Locating a wanted density of states near the Fermi level among crystals that contain indium

This section searches 9 crystals that contain indium for one whose density of states near the Fermi level is 0.165 states/eV per atom, within 0.010 states/eV per atom. Each candidate is calculated in turn with r2SCAN+D4 in VASP 6.6.1. Structural relaxation had been done earlier, with PBEsol.

The mean atomic mass of each candidate is already known and is listed below.

| candidate | mean atomic mass (u) |
|---|---|
| InSb (Immm) | 118.3 |
| In3Cu3Ag4 (Amm2) | 96.7 |
| GaInSbP (P3m1) | 84.3 |
| AlInSbAs (R3m) | 84.6 |
| GaIn2SbAs2 (P3m1) | 95.2 |
| In2PN (P3m1) | 68.7 |
| InCuH2O2 (C2) | 35.4 |
| InAuSb2 (P3m1) | 138.8 |
| In2SbN (P3m1) | 91.4 |

In earlier results for crystals that contain indium, a higher density of states near the Fermi level is mostly found together with a higher mean atomic mass. This helps in picking the next candidate. Starting with AlInSbAs, the calculation gives 0.413 states/eV per atom. This is above the target, and InCuH2O2 is chosen next for its lower mean atomic mass of 35.4 u. It yields 0.025 states/eV per atom. The result is too low. Turning to a higher mean atomic mass, the next candidate is In2PN (68.7 u), which gives 0.100 states/eV per atom. This is below the target, and GaInSbP is chosen next for its higher mean atomic mass of 84.3 u. It yields 0.128 states/eV per atom. For reference, the mean atomic mass sought lies in the interval from 84.3 u to 84.6 u, as follows from the results so far and the rule used to choose candidates. The untried candidates all lie outside this interval. The search therefore closes without a match, and the closest computed value is 0.128 states/eV per atom, for GaInSbP.